**Finding the share of Se replaced by Te that gives Ge2SeS (Pmn2_1) a chosen band gap**

Calculations with LDA, run in GPAW, can tell us at which share of Se replaced by Te the band gap of Ge2SeS (Pmn2_1) comes to 0.481 eV, within a tolerance of 0.020 eV. These calculations start from structures that had already been relaxed, using rev-vdW-DF2 rather than the method applied here. Only the following settings can be computed: 0, 25, 50, 75 and 100 %.

We begin at 25 %, which gives 0.646 eV.

The value is above the target, but from one run we cannot yet tell which way the setting should change. A second run at 75 % gives 0.488 eV.

This is close enough to the target of 0.481 eV, so the search stops after two runs.